The aim is to find the thickness of a film with (11-20) faces that brings the mean nearest-neighbour distance of GaAlN2 (P3m1) to 1.8609 Å, to within 0.0010 Å. Each run is a calculation with PBEsol in VASP 6.6.1. Calculations are available only at 4.7, 6.3, 7.9 and 9.4 Å.

The calculation at 4.7 Å, the first in the series, gives 1.8425 Å.

At the first setting, which lies at the edge of the range, the value was too low. The search continues on the only side left, with 7.9 Å, and the result is 1.8607 Å.

That is close enough to the target of 1.8609 Å, and the search stops here.